# Searching among mercury-doped crystals for a target change in volume per atom

Which of these 12 mercury-doped crystals has a change in volume per atom of 2.46 %, within 0.20 %? We calculate the change in volume per atom with MACE-MPA-0+D3(BJ) in MACE 0.3.16, one candidate at a time. From earlier calculations we already know the distance to the site's neighbours of every candidate. These values are collected in the following table.

<table>
<tr><th>candidate</th><th>crystal structure</th><th>defect</th><th>mean distance to neighbours (Å)</th></tr>
<tr><td>ZnAl2O4</td><td>spinel</td><td>Hg-doped, cell of 28 atoms</td><td>2.230</td></tr>
<tr><td>Cu2AgPS4</td><td>I-42m</td><td>Hg-doped, cell of 32 atoms</td><td>2.539</td></tr>
<tr><td>Sc2AlN3</td><td>Immm</td><td>Hg-doped, −1.5% biaxial strain in the (001) plane, cell of 30 atoms</td><td>2.295</td></tr>
<tr><td>Sc3Al2GaN6</td><td>Cm</td><td>Hg-doped, cell of 24 atoms</td><td>2.261</td></tr>
<tr><td>ZnCd7Se8</td><td>P3m1</td><td>Hg-doped, cell of 48 atoms</td><td>2.670</td></tr>
<tr><td>Ga5InN6</td><td>P3m1</td><td>Hg-doped, cell of 36 atoms</td><td>2.255</td></tr>
<tr><td>LiGaS2</td><td>R3m</td><td>Hg-doped, cell of 28 atoms</td><td>2.556</td></tr>
<tr><td>Al7As5P2</td><td>R3m</td><td>Hg-doped, cell of 56 atoms</td><td>2.623</td></tr>
<tr><td>NaLiNb2O6</td><td>R3</td><td>Hg-doped, cell of 40 atoms</td><td>2.433</td></tr>
<tr><td>AlGaH6</td><td>Imma</td><td>Hg-doped, cell of 32 atoms</td><td>1.921</td></tr>
<tr><td>GaInAs2</td><td>R3m</td><td>Hg-doped, cell of 28 atoms</td><td>2.609</td></tr>
<tr><td>Al4AsP3</td><td>Amm2</td><td>Hg-doped, cell of 32 atoms</td><td>2.569</td></tr>
</table>

Earlier results for mercury-doped crystals suggest a trend: a larger distance to the site's neighbours usually comes with a smaller change in volume per atom. The choice of candidates follows this trend.

The first candidate is Hg-doped ZnCd7Se8, and its change in volume per atom comes out as 0.09 %. Since we are below the target, we move to a smaller distance to the site's neighbours. The candidate is Hg-doped NaLiNb2O6 (2.433 Å), and it gives 2.34 %. So this crystal fits the target within the tolerance, and we stop here.